### Finding the share of Cd replaced by Mg at which CdS (wurtzite) reaches a target band gap

The aim of this search is to find the share of Cd replaced by Mg at which the band gap of CdS (wurtzite) reaches 4.258 eV, within 0.080 eV. Each setting is checked by a calculation with B3LYP in Quantum ESPRESSO 7.5. A prior relaxation with PBEsol provided the crystal structures on which these calculations are based. Runs are possible only at the following settings: 0, 16.7, 66.7, 83.3 and 100 %.

The first run, at 0 %, gives 2.459 eV. With the starting setting at the edge of what is available and its result below the target, the search can only proceed in one direction. It moves to 16.7 %, where the calculation returns 2.831 eV. A straight line through the last two runs reaches the target at about 81 %. The nearest available setting is 83.3 %, which gives 4.509 eV. Drawing a straight line through the two most recent results puts the target near 73 %, so the next run uses the closest available setting, 66.7 %, and obtains 4.110 eV. The search ends without a setting that satisfies the tolerance. Its best result comes from 66.7 %, at 4.110 eV. Since the target of 4.258 eV falls between the values for the adjacent settings 66.7 % and 83.3 %, a linear estimate between them puts the matching setting near 73 %.